The question addressed is which strain along [11-20] under uniaxial stress brings the uniaxial stress of NaNbO3 (R-3) to −2.561 GPa, within 0.300 GPa. Answers are obtained from PET-OMat-S calculations carried out in UPET. Within this study, a crystal can be evaluated at -2, -1, +1 and +2 % only.

Starting at +1 %, one obtains 1.336 GPa. The result up to this point is too high. Given that more stretching needs more tensile stress, the setting −2 % is examined next. It gives −2.600 GPa. This agrees with the target of −2.561 GPa within the tolerance, and the search ends after two runs. An interpolation between runs places the exact value of −2.561 GPa at approximately −1.97 %.